Using PBE in Quantum ESPRESSO, the ionisation energy is calculated for one candidate after another, in order to find which of 13 films with (110) faces reaches 5.68 eV within 0.10 eV. Earlier calculations give the following values of mean nearest-neighbour distance for the candidates.

```
candidate      crystal structure                    film  mean nearest-neighbour distance (Å)
GaN(110)             zinc blende                   8.0 Å                               1.9221
BP(110)              zinc blende                   9.6 Å                               1.9327
ZrO2(110)               I4_1/amd                   5.7 Å                               1.9731
TlBi(110)            zinc blende                   5.0 Å                               2.9977
TiO2(110)                 rutile                  13.1 Å                               1.8749
SnS(110)                    Pnma                   7.6 Å                               2.5982
Cd5Te3S2(110)                  –  12 Å, S at the surface                               2.6836
BaCl2(110)              fluorite                  10.3 Å                               3.0915
AlSb(110)            zinc blende                  11.0 Å                               2.6783
CdTe(110)            zinc blende                   9.3 Å                               2.8185
InCuSe2(110)               I-42d                   4.2 Å                               2.4586
SiCO4(110)                C222_1                  13.5 Å                               1.4004
Cd2As2O7(110)               C2/m                  16.7 Å                               1.8238
```

Among films with (110) faces, the ionisation energy has in earlier results mostly fallen as the mean nearest-neighbour distance rises, and the search is guided accordingly.

The first crystal calculated is SiCO4(110), with a result of 8.63 eV.

To lower the result, the search moves to a larger mean nearest-neighbour distance: Cd5Te3S2(110), with 2.6836 Å, gives 5.41 eV.

The last two results, joined by a straight line, point to a mean nearest-neighbour distance of about 2.5760 Å. The nearest candidate left is SnS(110) (2.5982 Å), which gives 5.15 eV.

The result for SnS(110) moved away from the target, contrary to the rule of thumb. The mean nearest-neighbour distance is therefore not all that determines the result. The search continues. As the value falls short of the target, the next candidate should have a smaller mean nearest-neighbour distance. This is InCuSe2(110), at 2.4586 Å, which gives 5.25 eV.

A straight line through the last two results puts the target at a mean nearest-neighbour distance of about 1.8583 Å. Of the crystals left, TiO2(110) comes nearest, with 1.8749 Å. It gives 7.36 eV.

The result lies above the target. The next choice is therefore BP(110), whose mean nearest-neighbour distance of 1.9327 Å is larger. Its result is 5.59 eV.

This crystal is therefore the one sought, and the search ends.